Using VASP with PBE, a series of runs for Ba3Mg2Bi3 (P-4m2) was made to locate the pressure that gives a mean nearest-neighbour distance of 3.385 Å to within 0.006 Å. Only the settings 0, 1.5, 3, 4.5 and 6 GPa were accessible in the calculations.

Starting at 0 GPa, the calculation yields 3.487 Å.

So far the result is too high, and pressure usually brings the atoms closer together. The search therefore moves to 3 GPa, where the value is 3.408 Å.

A linear estimate from the last two points puts the target near 3.9 GPa, so the next run is at 4.5 GPa, the closest available setting. It yields 3.384 Å.

Since this is within the tolerance, no further runs are needed, and the search is complete after three runs.